Locating the pressure at which Ni3PtSi4 (Pm) attains a target lattice parameter a

We determine the pressure at which the lattice parameter a of Ni3PtSi4 (Pm) reaches 5.163 Å within 0.003 Å, using LDA calculations in SIESTA 5.4.2. Calculations are available only at the following settings: 0, 2.5, 5 and 7.5 GPa.

Starting at 0 GPa, the calculation returns 5.183 Å.

The current value is too high. Since pressure usually shortens the lattice parameters, the next run uses 2.5 GPa and gives 5.163 Å. As this is within tolerance of the target value, no further runs are needed.